## Biaxial strain in the (0001) plane and the volume per atom of Mo2TeSe3 (P3m1)

Sought here is the biaxial strain in the (0001) plane at which Mo2TeSe3 (P3m1) attains a volume per atom of 20.538 Å³, within 0.050 Å³, as calculated with LDA in SIESTA 5.4.2. Only the following settings are available for the runs: -1.5, -0.75, 0, +0.75 and +1.5 %.

A first run at +0.75 % results in 21.018 Å³. So far the value is too high. Since stretching a crystal usually gives it more volume, the next setting lies on the side that corrects this, and -0.75 % gives 20.548 Å³. This lies within the tolerance, and the search ends here.